Task: search 16 films with (100) faces for a minimum direct gap of 2.79 eV within 0.10 eV, running PBEsol in VASP for one candidate at a time.

Start from mean nearest-neighbour distance, known for each candidate from earlier calculations.

| candidate | crystal structure | film | mean nearest-neighbour distance (Å) |
|---|---|---|---|
| Hg3Te2Se(100) | I-4m2 | 9.1 Å | 2.6929 |
| BaZnAsF(100) | P4/nmm | 4.2 Å | 2.4842 |
| Ga3In2Sb5(100) | Imm2 | 8.9 Å | 2.6776 |
| Ag2Se(100) | P2_12_12_1 | 4.5 Å | 2.5240 |
| Zn5TeSe2S2(100) | Imm2 | 8.0 Å | 2.3510 |
| HfSnS4(100) | P2_1 | 12.4 Å | 2.4462 |
| PbTe(100) | NiAs type | 8.9 Å | 3.0652 |
| Ag2GeS3(100) | Cmc2_1 | 5.8 Å | 2.2864 |
| Li2GePbS4(100) | I-42m | 16.2 Å | 2.3665 |
| SiO2(100) | P2_1 | 4.4 Å | 1.6333 |
| Al5As4P(100) | I-4 | 8.9 Å | 2.4269 |
| CdHgS2(100) | Pca2_1 | 7.2 Å | 2.4513 |
| SiGeO4(100) | P-42_1m | 8.6 Å | 1.7702 |
| Ta2O5(100) | Pmmn | 5.8 Å | 1.9049 |
| AgAuTe(100) | Cmcm | 4.4 Å | 2.6201 |
| Al2GaN3(100) | Cmc2_1 | 14.1 Å | 1.8688 |

Use the trend found earlier for films with (100) faces: a larger mean nearest-neighbour distance mostly means a smaller minimum direct gap.

First, Hg3Te2Se(100). Its minimum direct gap comes out as 0.48 eV. To bring the value up, we choose a smaller mean nearest-neighbour distance. Ta2O5(100) has 1.9049 Å and gives 2.75 eV. This crystal meets the tolerance and ends the search.